The task: find the number of layers at which PtS2 (CdI2 type) has an electron affinity of 4.888 eV, to within 0.020 eV. We compute with PBE in ABINIT 10.8.3. A relaxation with PBE+D3(BJ) provides the crystal structures used here. The set of possible settings consists of 1, 2, 3 and 4 layers and nothing in between.

We start at 1 layer and obtain 4.550 eV.

The first run uses the extreme setting and gives a value that is too low. Only settings on one side remain, so the search moves to 3 layers, which gives 4.842 eV.

We continue in the same direction to 4 layers and get 4.898 eV.

The result meets the target 4.888 eV within the tolerance, and we stop here after three runs.